Among 14 crystals of four elements, the search looks for one whose effective electron mass comes to 0.49 mₑ, give or take 0.03 mₑ, calculating candidates one by one with RPBE in GPAW. The structures themselves were not optimized in this step but had already been relaxed with r2SCAN. What earlier calculations tell us about the band gap of the candidates is summarised in this table.

\begin{tabular}{lrr}
\hline
candidate & structure & band gap (eV) \\
\hline
Ba2MgTeO6 & Fm-3m & 2.274 \\
Sr2MgTeO6 & Fm-3m & 2.782 \\
NbCu3Se3S & R3m & 1.394 \\
SrCaTi2O6 & P4/mmm & 1.956 \\
Al5In3As4P4 & P1 & 1.549 \\
Sr2CdSi2O7 & P-42\_1m & 3.712 \\
Hf2SiGeO8 & I-4m2 & 5.123 \\
ZrHf2SiO8 & I-4m2 & 4.326 \\
MgGe2TeO6 & Fm-3m & 2.137 \\
Hf2TiSiO8 & I-4m2 & 3.794 \\
Na6AsPO8 & P23 & 3.806 \\
BaHf2SnO6 & Pmm2 & 3.278 \\
Al3InAs2P2 & P1 & 1.580 \\
AlIn3As2P2 & P1 & 0.806 \\
\hline
\end{tabular}

Past results for crystals of four elements suggest that a larger band gap mostly comes with a larger effective electron mass. The search leans on that tendency when picking candidates.

To start with, AlIn3As2P2 is calculated and gives 0.06 mₑ. Since the value is below the target, the search moves to a crystal with a larger band gap, namely MgGe2TeO6 (2.137 eV), which gives 0.33 mₑ. On a linear estimate from the last two results, the target lies at a band gap near 2.926 eV. Sr2MgTeO6, with 2.782 eV, is the closest of the remaining crystals and gives 0.39 mₑ. Drawing a straight line through the two latest results suggests a band gap of roughly 3.857 eV. The nearest remaining candidate is Na6AsPO8, at 3.806 eV, which yields 0.49 mₑ. This result is close enough to the target of 0.49 mₑ, which makes this crystal the one sought.